**Screening crystals that contain silicon by refractive index**

Among 8 crystals that contain silicon, one with a refractive index of 2.810 is sought, within 0.020. The refractive index comes from r2SCAN+D3(BJ) runs in the unnamed code, one candidate after the other. The crystal structures were relaxed beforehand with r2SCAN.

Each candidate's minimum direct gap is already known from earlier calculations, as listed below.

```
candidate         minimum direct gap (eV)
GaAuSiSe4 (I-4)                      1.58
GaAgSiSe4 (I-4)                      2.35
LiGaSiSe4 (I-4)                      3.22
Cu2SiS3 (Cmc2_1)                     1.76
MgSiP2 (I-42d)                       1.62
GaCuSiSe4 (I-4)                      1.88
SiC (R3m)                            3.62
Si3N4 (P6_3/m)                       5.20
```

Among crystals that contain silicon, a larger minimum direct gap has mostly gone with a lower refractive index in earlier results. The choice follows this trend.

The search starts with LiGaSiSe4, which gives 2.331.

That is too low, so the next candidate has a smaller minimum direct gap: MgSiP2, at 1.62 eV. It gives 2.778.

Below the target. GaAuSiSe4 has a smaller minimum direct gap, 1.58 eV, and gives 2.811.

This is the crystal that was looked for, so the search ends.